### Share of Cu replaced by Pd as a control on the density of Cu3Ag3Sn2 (Pmm2)

Calculations with r2SCAN in the unnamed code are used to determine the share of Cu replaced by Pd at which Cu3Ag3Sn2 (Pmm2) has a density of 9.88 g/cm³, to within 0.06 g/cm³. Calculations are available only at the following settings: 0, 33.3, 50, 83.3 and 100 %.

The search opens with a run at 0 %, which gives 9.42 g/cm³. With the extreme setting already giving too low a value, the search can only proceed in one direction. The next run therefore uses 50 %, and the value it gives is 10.03 g/cm³. A straight line through the last two runs reaches the target at about 38 %. The nearest available setting is 33.3 %, which gives 9.84 g/cm³. With the result now inside the tolerance, the search ends. It required three runs in all.